Selecting from crystals that contain oxygen by minimum direct gap

Calculations with PBE in VASP, one candidate at a time, look for a minimum direct gap of 5.6 eV within 0.2 eV among 15 crystals that contain oxygen. Known mean nearest-neighbour distances of the candidates, taken from earlier calculations, are listed below.

| candidate | mean nearest-neighbour distance (Å) |
|---|---|
| K3As5O9 (P31m) | 1.9303 |
| ZrSi3O8 (Fmm2) | 1.6507 |
| Y2O3 (Ia-3) | 2.2620 |
| ZrHf3O8 (Immm) | 2.0962 |
| ZrTi2SnO8 (Imm2) | 1.9841 |
| CO2 (P6_322) | 1.3880 |
| GePb2O6 (C222) | 1.9034 |
| HfGeSn2O8 (Cmm2) | 2.0000 |
| MgZnSi4O10 (Amm2) | 1.7478 |
| CaMnO3 (I4/mcm) | 2.0020 |
| La4PClO4 (C2/m) | 2.5225 |
| LuAl3O6 (R-3) | 1.9189 |
| Ta2O5 (Pmm2) | 1.9488 |
| Ba3ZrSn2O9 (P4/mmm) | 2.2632 |
| AgNbO3 (cubic perovskite) | 2.1603 |

Among crystals that contain oxygen, those with a larger mean nearest-neighbour distance have mostly had a smaller minimum direct gap in earlier results, which guides the search.

1. The first candidate, ZrSi3O8, gives 4.9 eV.
2. Since the result falls short, the next pick has a smaller mean nearest-neighbour distance: CO2 at 1.3880 Å, yielding 5.7 eV.

Match found after two runs: this crystal meets 5.6 eV within tolerance.